Task: find which of 10 crystals with the antifluorite structure has a band gap of 4.336 eV, within 0.040 eV. Band gap is calculated one candidate at a time with G0W0@PBEsol in VASP 6.6.1. The calculations used structures previously relaxed with PBEsol.

Each candidate's mean atomic mass is known in advance:

\begin{tabular}{lr}
\hline
candidate & mean atomic mass (u) \\
\hline
K2Te & 69 \\
Rb2Se & 83 \\
K2O & 31 \\
Li2S & 15 \\
Na2Te & 58 \\
Rb2S & 68 \\
Rb2Te & 100 \\
Li2Te & 47 \\
Na2S & 26 \\
Li2Se & 31 \\
\hline
\end{tabular}

Among crystals with the antifluorite structure, a higher mean atomic mass has mostly gone with a smaller band gap in earlier results. The search uses this to choose candidates.

Rb2Te is calculated first and gives 3.358 eV. Li2Te follows, chosen for its lower mean atomic mass of 47 u. Result: 3.559 eV. The value is too low. Li2S, whose mean atomic mass is lower at 15 u, gives 4.949 eV. To bring the value down, Li2Se (mean atomic mass 31 u, so higher) is tried: 4.344 eV. This is close enough to 4.336 eV. The crystal sought has been found after four runs.